Calculations with SevenNet-0 in SevenNet, done for one candidate at a time, are used to find which of 12 crystals of space group P3m1 has a maximum zone-centre phonon frequency without LO shift of 135 cm⁻¹, within 20 cm⁻¹. From earlier calculations, the bulk modulus of every candidate is already known, as listed below.

| candidate | bulk modulus (GPa) |
|---|---|
| ZnCd2HgTe4 | 35.35 |
| Si3Ge2Sn | 61.75 |
| CoNi2Pt2Si4 | 183.54 |
| Co3Pt4Sn4 | 142.03 |
| Hf2TiCN2 | 248.56 |
| ZrSi3C4 | 199.19 |
| Fe2Co5Ni3 | 173.49 |
| Mg3HgS4 | 50.70 |
| Ag2AuSn | 67.64 |
| Ti2Cu3Ag | 106.22 |
| TiWC | 224.10 |
| ZrWC | 244.01 |

Guiding the choice is a trend seen in earlier results for crystals of space group P3m1: a higher bulk modulus mostly goes with a higher maximum zone-centre phonon frequency without LO shift. First comes Co3Pt4Sn4, whose maximum zone-centre phonon frequency without LO shift comes out as 193 cm⁻¹. With the value above the target, Ti2Cu3Ag is tried next for its lower bulk modulus of 106.22 GPa. The result is 244 cm⁻¹. Contrary to the rule of thumb, the result for Ti2Cu3Ag is further from the target. The bulk modulus alone does not settle the matter, and the search proceeds. Since the result is too high, the next candidate has a lower bulk modulus. Ag2AuSn, with 67.64 GPa, gives 143 cm⁻¹. Since the result falls within the tolerance of the target, this crystal is the answer and the search ends.